## Finding the biaxial strain in the (0001) plane that gives Sc4InN5 (R-3m) a chosen density

Which biaxial strain in the (0001) plane gives Sc4InN5 (R-3m) a density of 5.17 g/cm³, within 0.01 g/cm³? We answer this with PBEsol calculations in Quantum ESPRESSO 7.5. Here the calculation accepts only a few settings, namely -1.6, -0.8, 0, +0.8 and +1.6 %.

We start with 0 % and obtain 5.30 g/cm³.

The last value is too high, and stretching a crystal usually lowers its density. So we step to +1.6 %, where the calculation returns 5.17 g/cm³.

That value lies close enough to the target, 5.17 g/cm³, and we stop after two runs.